We want to know at which biaxial strain in the (0001) plane the maximum atomic spin moment of NbFeSe4 (P-6m2) comes to 1.67 μB, allowing 0.01 μB either way. rev-vdW-DF2 calculations in VASP 6.6.1 will tell us. In this exercise, calculations are limited to -2.4, -1.2, 0, +1.2 and +2.4 %.

The first run, at 0 %, gives 1.63 μB. This value is below the target. With only one point, the direction is not yet clear, so we try -1.2 % next and get 1.60 μB. From a straight line through the last two points, the target should lie near +1.6 %. The closest setting we can use is +1.2 %, and there the result is 1.67 μB. This is within the tolerance, so the search ends here.